The task was to determine the biaxial strain in the (0001) plane that brings the density of VGaC2 (P3m1) to 5.195 g/cm³ within 0.009 g/cm³. I used PBEsol in VASP 6.6.1 for this. Only the settings 0, +1.2, +2.4 and +3.6 % can be run, and no values in between.

The first run, at +2.4 %, gave 5.109 g/cm³. With the result too low, I relied on the fact that stretching a crystal usually lowers its density. That points towards +1.2 %, which gave 5.167 g/cm³.

This was a step in the right direction but not a sufficient one, so I went on to 0 %. It gave 5.211 g/cm³. Neither 0 % nor +1.2 % gives a result within the tolerance, although these two settings are neighbours and their results lie on either side of 5.195 g/cm³. Of the two, 0 % comes closest with 5.211 g/cm³. Interpolating linearly between them would put 5.195 g/cm³ at about +0.4 %.

Below is a table of all the runs mentioned, kept in their original order.

```
strain (%)	density (g/cm³)
2.4	5.109
1.2	5.167
0	5.211
```